Which of 9 crystals of space group R-3c that contain oxygen has a degree of spin polarisation near the Fermi level of 87.62 %, within 2.00 %? We calculate the degree of spin polarisation near the Fermi level one candidate at a time with PBE in VASP. For guidance, the mean atomic mass of each candidate is listed:

<table>
<tr><th>candidate</th><th>mean atomic mass (u)</th></tr>
<tr><td>YTiO3</td><td>37.0</td></tr>
<tr><td>FeCO3</td><td>23.2</td></tr>
<tr><td>LaCoO3</td><td>49.2</td></tr>
<tr><td>Fe2O3</td><td>31.9</td></tr>
<tr><td>V2O3</td><td>30.0</td></tr>
<tr><td>VBO3</td><td>21.9</td></tr>
<tr><td>LaNiO3</td><td>49.1</td></tr>
<tr><td>Mn2O3</td><td>31.6</td></tr>
<tr><td>MnBO3</td><td>22.7</td></tr>
</table>

Among crystals of space group R-3c that contain oxygen, a higher mean atomic mass has mostly gone with a lower degree of spin polarisation near the Fermi level in earlier results, and this guides the search. The first candidate, Fe2O3, gives 97.97 %. Since the value lies above the target, we turn to YTiO3, whose mean atomic mass is higher at 37.0 u. It gives 87.31 %. This crystal is the one sought, and the search ends.